The search covers 13 single layers. The target is an electron affinity of 3.2 eV with a tolerance of 0.1 eV, and each candidate is calculated singly with RPBE in SIESTA. Previous calculations have determined the band gap of all candidates. The table gives these results.

```
candidate,band gap (eV)
SnS,1.208
Bi2Sb4Te3Se6,0.745
Sn2Se3S,0.862
TaReS4,1.069
SnO,2.917
BP,0.956
HfSe2,0.805
MoTe2,0.960
SnSe2,0.857
BN,4.541
CrI3,1.144
SnSe,1.025
PtSe2,1.335
```

Earlier work on single layers links the band gap to the electron affinity inversely. Where the band gap is larger, the electron affinity mostly falls. This guides the selection.

The calculation begins with Bi2Sb4Te3Se6 and yields 4.9 eV. This result is too high. A crystal with a larger band gap is taken next. This is SnO, with a band gap of 2.917 eV, and it gives 1.9 eV. Too low a value calls for a smaller band gap. The candidate SnS, with 1.208 eV, is calculated next and gives 3.2 eV. With this result the sought crystal is found. The search is complete.